Using the unnamed code and LDA, we search for the strain along [001] under uniaxial stress at which Si2Ge3C (Imm2) reaches a density of 4.653 g/cm³ within 0.004 g/cm³. Calculations are available only at the following settings: -1.5, 0, +1.5 and +3 %.

Starting at +1.5 %, the calculation yields 4.599 g/cm³.

Physics tells us that stretching a crystal usually lowers its density. With the current value too low, the search moves to 0 %, which gives 4.628 g/cm³.

The linear estimate from the last two runs is about -1.3 %. Taking the nearest setting, -1.5 %, we find 4.655 g/cm³.

This is within the tolerance, so the search ends.